**Solution: choosing the biaxial strain in the (0001) plane that gives Mn3SnN (R-3m) its wanted maximum atomic spin moment**

Sought is the biaxial strain in the (0001) plane that brings the maximum atomic spin moment of Mn3SnN (R-3m) to 2.539 μB, to within 0.006 μB, as calculated with PBE in FLEUR. The setting must be one of 0, +0.5, +1 and +1.5 %, as no other runs are possible.

The first run, at 0 %, gives 2.497 μB. Result of the first run: too low, at an extreme setting. That leaves the settings on one side only. Next: +1 %, which gives 2.574 μB. Drawing a straight line through the last two results puts the target at about +0.55 %, so +0.5 % is run next and gives 2.537 μB. Here the result meets the target of 2.539 μB within the tolerance, and the search is finished.